Goal: a lattice parameter c of 9.92 Å (tolerance 0.02 Å) for Ga2TeS2 (I4_1md), by adjusting the pressure. Method: PBEsol in GPAW. In this setup, runs are possible only at 0, 1, 2 and 4 GPa.

At 0 GPa, the first result was 10.16 Å. So far the result is too high. It is known that pressure usually shortens the lattice parameters. On that basis I continued with 1 GPa, which gave 10.03 Å. The linear estimate from the two latest runs is 1.8 GPa. Taking the nearest setting, 2 GPa, I obtained 9.92 Å. The result lies within the tolerance of the target, so no further runs are needed.

The following table gives each run I performed, in the order in which it was done.

| pressure (GPa) | c (Å) |
|---|---|
| 0 | 10.16 |
| 1 | 10.03 |
| 2 | 9.92 |